Among 9 films with (11-20) faces, I looked for one with an electron affinity of 4.1 eV to within 0.1 eV, running PBE in VASP 6.6.1 on one candidate after the other. These runs start from structures that had already been relaxed with PBEsol.

Here is the band gap of each candidate, taken from earlier calculations:

```
candidate         crystal structure             film  band gap (eV)
Si3Sn(11-20)                    R3m  6.0 Å, H-capped          1.458
Cd2PI(11-20)                    R3m            4.3 Å          2.259
MgZn3O4(11-20)                  R3m            8.1 Å          1.598
Cd5TeSeS3(11-20)                R3m            4.2 Å          2.052
GaInS3(11-20)                   R3c           12.7 Å          1.466
AlInAs2(11-20)                  R3m            6.2 Å          0.383
Ge2SnSe3(11-20)                P3m1            4.0 Å          1.004
Na2HCl(11-20)                  R-3m            3.7 Å          3.471
Sc2TeSeO(11-20)                 R3m            3.7 Å          1.436
```

Earlier results for films with (11-20) faces show that those with a larger band gap mostly have a smaller electron affinity. That guides the choice of the next candidate.

The first candidate is Cd2PI(11-20), with an electron affinity of 3.4 eV.

To bring the value up, the next candidate has a smaller band gap: MgZn3O4(11-20) (1.598 eV). The result is 4.1 eV.

With this result inside the tolerance, the search is complete after two runs.